# Worked example: choosing from crystals that contain aluminium by electronic permittivity

Here we search 9 crystals that contain aluminium for an electronic permittivity of 4.45, allowing 0.07 either way. Every calculation is a PBE run in VASP, made for one candidate before moving on. Earlier calculations have provided the band gap for every candidate. These are collected in the following table.

\begin{tabular}{lrr}
\hline
candidate & structure & band gap (eV) \\
\hline
Al3InN4 & P-43m & 2.4 \\
AlGaF6 & R-3 & 5.8 \\
Al3BN4 & P-43m & 3.4 \\
ScAl3N4 & Pm-3m & 2.1 \\
LaYAl2O6 & R32 & 4.5 \\
LiAl5S8 & F-43m & 2.2 \\
Y2ScAlO6 & R-3 & 4.4 \\
AlGaIn2O6 & P-6m2 & 1.6 \\
AlGaB2N4 & P3m1 & 3.5 \\
\hline
\end{tabular}

Earlier results for crystals that contain aluminium show that those with a larger band gap mostly have a lower electronic permittivity. We use this to guide the choice.

Starting with Al3InN4, the calculation gives 5.35. Since the value is too high, we choose Al3BN4, with a larger band gap of 3.4 eV, and obtain 4.85. The straight line through the last pair of results reaches the target at a band gap of about 4.2 eV. We therefore take Y2ScAlO6, whose band gap is 4.4 eV, and find 4.45. With this result we have found the crystal sought, and the search ends.